### Tuning the density of SiGeSn2 (P3m1) by pressure

We seek the pressure for which the density of SiGeSn2 (P3m1) equals 5.115 g/cm³ within 0.020 g/cm³. The calculations are done with PET-OMat-S using UPET 0.3.1. The set of possible settings was limited to 0, 1.5, 3 and 4.5 GPa.

The starting point is 0 GPa. It gives 4.843 g/cm³. The value obtained so far is too low. Since pressure raises the density, the search moves to 1.5 GPa. This run gives 4.981 g/cm³. The last two runs suggest, on a straight line, a setting of about 3.0 GPa. The closest available choice is 3 GPa, which gives 5.110 g/cm³. The result falls within the tolerance. In total, the search took three runs.